### Effect of share of Ti replaced by V on the volume per atom of TiO2 (I4_1/amd)

Target: a volume per atom of 11.31 Å³ for TiO2 (I4_1/amd), within 0.03 Å³. Setting varied: share of Ti replaced by V. Method: r2SCAN in VASP. For this question, the choice is limited to 0, 25, 50, 75 and 100 %, since those are the only settings at which runs are possible.

A first calculation at 100 % returns 10.82 Å³. We began at the edge of the range of settings, and the value fell short. The search can only continue on the remaining side, and the next candidate is 75 %, giving 10.96 Å³. We moved toward the target but did not reach it, so we continue to 50 %. The result is 11.09 Å³. Fitting a straight line to the last two runs gives about 8 %. The nearest available setting, 0 %, yields 11.46 Å³. From a linear estimate through the last two points, the target should be reached at roughly 20 %. Running at the nearest setting, 25 %, gives 11.31 Å³. That result is close enough to the target, and the search ends.